We seek the share of Ga replaced by In at which GaAl3N4 (P3m1) has a band gap of 4.7 eV, within 0.1 eV. The answer comes from HSE06@PBE calculations in GPAW 26.7.0. A separate relaxation with PBEsol gave the crystal structures used here. The available settings are 0, 33.3, 66.7 and 100 %. No others can be used.

A first run at 33.3 % gives 4.0 eV. This is too low. One run does not show which way to go. So a second run is made at 66.7 %. It gives 3.3 eV.

That step made things worse. The next run is on the other side, at 0 %, and gives 4.7 eV. This meets the target of 4.7 eV within the tolerance. The search ends after three runs.

All runs described above are listed here in order.

```
share replaced (%),band gap (eV)
33.3,4.0
66.7,3.3
0,4.7
```